Share of Ti replaced by Hf as a route to a target lattice parameter c in Ti3NbO8 (C2/m)

Calculations with MACE-MPA-0 in MACE are used to find the share of Ti replaced by Hf at which Ti3NbO8 (C2/m) has a lattice parameter c of 4.8416 Å. A deviation of up to 0.0070 Å is accepted. Only 0, 33.3, 66.7 and 100 % are possible as settings for the runs.

The first run, at 66.7 %, gives 4.8250 Å.
That is too low. One run does not show which way to go, so a second run is made at 33.3 %. It gives 4.7724 Å.
The last step went the wrong way. The next run is on the other side, at 100 %, and gives 4.8609 Å.
Both 66.7 % and 100 % fall outside the tolerance, although the target of 4.8416 Å lies between their results. They are neighbours, so no setting remains between them. The nearest result is that of 66.7 %, 4.8250 Å. A straight line through the two results meets the target near 82 %.

The runs above are gathered in one table, in the order of calculation.

| share replaced (%) | c (Å) |
|---|---|
| 66.7 | 4.8250 |
| 33.3 | 4.7724 |
| 100 | 4.8609 |